At what share of Si replaced by Sb does Si3C (P-4m2) get a lattice parameter c of 5.058 Å, within 0.010 Å? Calculations with PBE in CP2K answer that. Settings other than 0, 3.33, 8.33 and 16.67 % could not be run, so only those values are covered.

Starting at 16.67 %, the result is 5.179 Å. With the first run at the end of the range already too high, the search could only move one way. Running 3.33 % gave 5.039 Å. Since 3.33 % and 16.67 % bracket the target, I tried 8.33 %, which lies between them, and got 5.088 Å. No setting hits the target. The target of 5.058 Å lies between the results for 3.33 % and 8.33 %, two neighbouring settings, but neither is within tolerance. The closest is 3.33 % at 5.039 Å, and a straight line between the two results reaches the target at about 5.3 %.